To find the biaxial strain in the (001) plane at which the density of FeCoNi2 (Pmm2) comes to 9.374 g/cm³, give or take 0.010 g/cm³, I did a series of PBEsol runs in VASP 6.6.1. The only settings available for runs are -3, -2, -1 and 0 %.

I started at -1 %, which gives 9.202 g/cm³. The result so far is too low. Since stretching a crystal usually lowers its density, I moved to -3 %, which gives 9.381 g/cm³. That is close enough to 9.374 g/cm³, so I ended the search here.